Films that contain zinc with a prescribed work function

Search among 13 films that contain zinc for a work function of 4.019 eV, within 0.090 eV. Each candidate is calculated separately with PBE, using SIESTA. Previous calculations provide the mean nearest-neighbour distance of all candidates. They are collected in the following table.

| candidate | crystal structure | film | mean nearest-neighbour distance (Å) |
|---|---|---|---|
| ZnPt(001) | – | 7 Å, Pt at the surface | 2.575 |
| MgScZnPt(110) | – | 9 Å, Mg at the surface | 2.742 |
| Mg2Zn(110) | C2/c | 8.6 Å | 2.893 |
| ZnSiP2(11-20) | R3m | 5.7 Å | 2.261 |
| Zn3HgPt2(001) | – | 7 Å, Hg at the surface | 2.580 |
| MgZnAlCu(001) | – | 7 Å, Zn at the surface | 2.531 |
| Zn3Ge(100) | I4/mmm | 4.0 Å | 2.770 |
| ScZn2Cd(0001) | – | 7 Å, Zn at the surface | 2.898 |
| Zr4Zn2CoPd(110) | – | 10 Å, Co at the surface | 2.730 |
| Mg15Zn2Ag3(0001) | – | 12 Å, Zn at the surface | 3.007 |
| ZnCuSe2(11-20) | R3m | 5.9 Å | 2.414 |
| MgZn2CdO4(010) | Amm2 | 12.0 Å | 1.976 |
| Ti2ZnSn(110) | Pmmm | 11.8 Å | 2.815 |

Among films that contain zinc, a larger mean nearest-neighbour distance has mostly gone with a smaller work function in earlier results. The search uses this as a guide. For ZnCuSe2(11-20), the first candidate, the calculated work function is 5.729 eV. Too high, so a larger mean nearest-neighbour distance is chosen: Mg15Zn2Ag3(0001), at 3.007 Å. Result: 3.402 eV. A line through the last two points meets the target at a mean nearest-neighbour distance of about 2.850 Å. Ti2ZnSn(110), with 2.815 Å, lies closest and yields 3.886 eV. A straight line through the last two results puts the target at a mean nearest-neighbour distance of about 2.762 Å. Of the remaining candidates, Zn3Ge(100) comes nearest (2.770 Å). It gives 4.002 eV. The tolerance is met, and the search ends with this crystal.